The question is which biaxial strain in the plane normal to [001] gives RuO2 (rutile) a volume per atom of 10.07 Å³, with a tolerance of 0.05 Å³. Runs with PBE in the unnamed plane-wave code settle it. The calculations cover only the settings -4.28, -0.71, 0, +0.87 and +2.37 %.

We start the search at 0 %, which gives 10.64 Å³.

So far the value is too high. Given that stretching a crystal usually gives it more volume, the search turns to −0.71 %, where the calculation yields 10.54 Å³.

A straight line through the last two runs reaches the target at about −4.05 %. The nearest available setting is −4.28 %, and it gives 10.04 Å³.

The result is close enough to the target of 10.07 Å³, so no further run is needed.